We want the biaxial strain in the (0001) plane at which B2SbP (R3m) has a maximum zone-centre phonon frequency without LO shift of 752.1 cm⁻¹, give or take 1.0 cm⁻¹. The runs below use PBEsol in VASP. For this one, runs can be done at 0, +1, +2 and +3 % and nowhere in between.

The first run, at 0 %, gives 766.9 cm⁻¹. Too high on the first try, and that try was already at one end of the range. So the remaining candidates all lie on one side, and the next run uses +2 %, giving 751.6 cm⁻¹. The result is within the tolerance around the target, which ends the search after two runs. Interpolated between the runs, the setting for exactly 752.1 cm⁻¹ is about +1.93 %.